**Tuning the in-plane stress of YScInN3 (P3m1) by biaxial strain in the (0001) plane**

At which biaxial strain in the (0001) plane does the in-plane stress of YScInN3 (P3m1) reach 10.92 GPa, within 1.00 GPa? We answer this with PET-OMAD-S calculations in UPET. The settings available for the runs are -3, -1.5, +1.5 and +3 %, and no others.

At +1.5 %, the first result is 5.43 GPa. Because more stretching needs more tensile stress and the current value is too low, the next setting to try is +3 %. This yields 10.44 GPa. The result matches the target within the tolerance, so we stop here.